Calculations with PBE, performed with VASP, are used to establish at which biaxial strain in the (100) plane the density of Si3GeO8 (C2/m) comes to 4.52 g/cm³ within 0.02 g/cm³. The settings open to calculation are restricted to -3, -1.5, 0, +1.5 and +3 %.

The starting point is 0 %, for which 4.67 g/cm³ is found.

The value obtained so far is too high. Since stretching a crystal usually lowers its density, the next run is made at +1.5 %, which gives 4.59 g/cm³.

A straight line drawn through the last two points meets the target at about +2.8 %. The next run is carried out at the nearest available setting, +3 %, with the result 4.51 g/cm³.

The tolerance is thereby met, and no further runs are needed.